For ScAlN2 (P4/mmm), we look for the share of Al replaced by Ga that gives a density of 5.14 g/cm³, to within 0.07 g/cm³. Each run is a PBEsol calculation in the unnamed plane-wave code. We can carry out runs at 0, 33.3, 66.7 and 100 % and at no other settings.

We begin at 33.3 % and obtain 4.70 g/cm³.

The value is too low, but from one run we cannot tell the direction. So we try 0 %, which gives 4.19 g/cm³.

By a straight-line estimate from the two latest runs, we need about 62 %. The closest setting is 66.7 %, which gives 5.19 g/cm³.

The search is finished, since this value is close enough to 5.14 g/cm³. It took three runs.